In this example we wanted to know at which strain along [100] under uniaxial stress the transverse strain of ScBN2 (C2/m) reached -0.310 %, within 0.080 %. We answered this with PET-OMat-S calculations in UPET. We restricted ourselves to -2, -1, +1 and +2 %, because no calculations could be carried out at any other setting.

We began with a run at +2 %, which gave -0.678 %. At this point the value was too low. We knew that a crystal that is stretched in one direction usually shrinks across it, so we chose -1 % as the next setting, on the side that this pointed to. It gave 0.395 %.

Using a linear estimate from the last two runs, we expected the target at about +1.0 %. The run at +1 %, the nearest available setting, gave -0.354 %. The value lay within the tolerance, and the search was complete after three runs.